**Searching crystals of space group F-43m for a given volume per atom**

The question is which of 15 crystals of space group F-43m has a volume per atom of 19.37 Å³, within 2.00 Å³. The volume per atom is calculated with PBE in the unnamed code, for one candidate at a time. The table lists each candidate with its mean atomic mass, which is already known.

| candidate | mean atomic mass (u) |
|---|---|
| Ge2Sb | 89.01 |
| Zn2Se | 69.91 |
| Sc5Mo | 53.46 |
| MoH6 | 14.57 |
| KZnWO4 | 50.33 |
| Tl2I5 | 149.04 |
| Ta2Sn | 160.20 |
| Rh8H | 91.59 |
| Sb3P5 | 65.02 |
| Hf2H | 119.33 |
| NaSrYWO6 | 47.94 |
| Ba8H | 122.18 |
| GaP2 | 43.89 |
| La4HfO | 125.02 |
| K4CuPb | 71.19 |

The choice is guided by earlier results. For crystals of space group F-43m, those with a higher mean atomic mass mostly show a larger volume per atom.

First, Sb3P5 is calculated. The result is 36.46 Å³. Since this is too high, MoH6 is chosen next. Its mean atomic mass, 14.57 u, is lower. It gives 7.55 Å³. By a linear estimate, the target needs a mean atomic mass of about 35.20 u. Among the remaining crystals, GaP2 is closest (43.89 u). It gives 18.21 Å³. This is the crystal that was looked for. The search ends here.